The question is at which pressure the mean nearest-neighbour distance of Sr2AlBiO6 (Fm-3m) reaches 2.066 Å, within 0.002 Å. This is answered by calculations with r2SCAN in VASP. Only a fixed set of settings can be used for the runs, namely 0, 3, 6 and 9 GPa.

Starting at 0 GPa, the result is 2.104 Å. The value so far is too high. Since pressure usually brings the atoms closer together, the next run uses 3 GPa, which gives 2.090 Å. A straight line through the last two runs reaches the target at about 8.1 GPa. The nearest available setting is 9 GPa, which gives 2.066 Å. This falls within the tolerance, so the search is complete after three runs.